## Finding the biaxial strain in the (111) plane that gives Zn3BeTe4 (P-43m) the wanted minimum direct gap

Here's the question: at which biaxial strain in the (111) plane does the minimum direct gap of Zn3BeTe4 (P-43m) reach 1.437 eV, to within 0.010 eV? We answer it with LDA calculations in FLEUR MaX-R8.1. One thing to keep in mind is that the structures were relaxed beforehand with a different method, r2SCAN. Our options for the calculation are -0.75, 0, +0.75 and +1.5 %. Any answer has to be one of these.

The first run, at 0 %, gives 1.534 eV. Since the value is above the target and one run doesn't show the direction, we add a second run at +1.5 %, which gives 1.331 eV.

A straight line through the last two runs hits the target at about +0.72 %. The nearest available setting is +0.75 %, and there we get 1.431 eV. So we are within the tolerance of the target and can stop here.